### Mean nearest-neighbour distance of Li3N (P6/mmm) as a function of biaxial strain in the (0001) plane

We seek the biaxial strain in the (0001) plane that brings the mean nearest-neighbour distance of Li3N (P6/mmm) to 2.03 Å, within 0.01 Å, using PBEsol calculations in Quantum ESPRESSO. The admissible settings are -2.4, -1.2, 0, +1.2 and +2.4 %, and no others.

First result, at 0 %, is 2.00 Å. It is known that stretching a crystal usually moves its atoms apart. With the value too low, the search moves to +2.4 %, which gives 2.03 Å. The target is 2.03 Å, and this result is within the tolerance. Total: two runs.